**Which of the crystals that contain aluminium has the wanted band gap**

Among 11 crystals that contain aluminium, we look for one with a band gap of 4.5 eV, to within 0.2 eV. Each candidate is calculated in turn with r2SCAN, using VASP. The mean atomic mass is already known for each candidate, as listed below.

```
candidate   structure  mean atomic mass (u)
Sc2AlInN4        P2/m                    36
AlInSe2          Pmmm                    75
Al4GaInAs6       C222                    62
LaAl2AsO6         R32                    36
Al3Ni4Pt        Im-3m                    64
Al2GaAs2P       I-4m2                    51
AlGaFe2Co4     P4/mmm                    56
ScAlO3           R-3c                    24
AlGa2P3            C2                    43
ScAlO3           C2/m                    24
Hf5Al2C3         R-3m                    98
```

Among crystals that contain aluminium, a higher mean atomic mass has mostly gone with a smaller band gap in earlier results. We use this to decide which candidate to try. We start with Hf5Al2C3, which gives 0.0 eV. The result falls short of the target. Next comes Sc2AlInN4, with a lower mean atomic mass of 36 u, and it gives 1.8 eV. Since the value is too low, we pick a candidate with a lower mean atomic mass. That is ScAlO3 (R-3c), at 24 u, which yields 4.5 eV. This is the crystal we were looking for, and the search ends here.